### Finding a crystal with a wanted ionisation energy among films that contain germanium

Among 10 films that contain germanium, which reaches an ionisation energy of 7.3 eV to within 0.1 eV? Calculations with GPAW at the LDA level, one crystal at a time, decide it. From earlier calculations, the candidates have the following band gaps:

| candidate | crystal structure | film | band gap (eV) |
|---|---|---|---|
| MgGeO3(11-20) | R-3 | 7.4 Å | 2.705 |
| Si2Ge3Sn(11-20) | P3m1 | 6.0 Å, H-capped | 1.481 |
| Si3Ge(11-20) | P3m1 | 7.7 Å, H-capped | 1.545 |
| Ge2SiN4(010) | P2_1/m | 6.0 Å | 1.397 |
| GeTe(100) | – | 12 Å, Ge at the surface | 0.393 |
| SiGeSnN4(010) | P2_1/m | 6.2 Å | 0.691 |
| Si2Ge3C(100) | Imm2 | 3.6 Å | 0.815 |
| SiGe3(10-10) | P6_3mc | 10.2 Å, H-capped | 0.710 |
| Ge2Sb2Se5(010) | Cm | 5.6 Å | 0.855 |
| GeO2(0001) | P3_121 | 9.4 Å | 2.872 |

The choice is guided by earlier results for films that contain germanium: where the band gap is larger, the ionisation energy is mostly higher. The search begins with GeTe(100), at 4.4 eV. Below the target, hence MgGeO3(11-20) next, whose band gap of 2.705 eV is larger. Result: 7.3 eV. That is within tolerance. This crystal is the one looked for, and the search ends.